We search 13 crystals that contain nitrogen for a mean nearest-neighbour distance of 1.6623 Å, within 0.0200 Å. Candidates are calculated one by one with LDA in VASP.

As a guide, here is the known mean atomic mass of every candidate.

```
candidate         mean atomic mass (u)
ZrPbN2 (P3m1)                     81.6
Ta3CN2 (R32)                      97.1
Nb2VN3 (P-6m2)                    46.5
GaN (NiAs type)                   41.9
Ti4Ta2CN (P-3m1)                  72.4
TiZnN2 (I-42d)                    35.3
Al2GaN3 (P3m1)                    27.6
MgZn3C4N8 (R-3m)                  23.8
BeSiN2 (P-6m2)                    16.3
Hf2CN (P-3m1)                     95.7
YHfN2 (R-3m)                      73.9
AlIn2N3 (P-3m1)                   49.8
ZrHf4N5 (Immm)                    87.5
```

Earlier results for crystals that contain nitrogen link the two properties: a higher mean atomic mass usually means a larger mean nearest-neighbour distance. We use this to choose. Starting with Ta3CN2, we obtain 2.2158 Å. That is too high. So we take a crystal with a lower mean atomic mass: TiZnN2, at 35.3 u. It gives 1.9326 Å. The value is too high. Next comes BeSiN2, whose mean atomic mass is lower, at 16.3 u. It gives 1.6731 Å. So this crystal is the one. The search took three runs.